For C (diamond) we set out to find the biaxial strain in the (001) plane at which its strain normal to the plane reaches -0.360 %, within 0.040 %, by calculation with AIREBO in LAMMPS 22 Jul 2025. The calculations could only be carried out at -1.6, -0.8, +0.8 and +1.6 %, so the answer has to be read from these settings.

The first run, at -1.6 %, gave 0.417 %. The value obtained so far was too high, and since a crystal that is stretched in a plane usually gets thinner across it, the search moved to -0.8 %, which gave 0.190 %. A straight line through the last two runs reaches the target at about +1.14 %. The nearest available setting is +0.8 %, and the run there gave -0.184 %. A linear estimate from the latest two points places the target at roughly +1.55 %, and the run at the nearest setting, +1.6 %, returned -0.386 %. This lies within the tolerance, so the search ended here after four runs.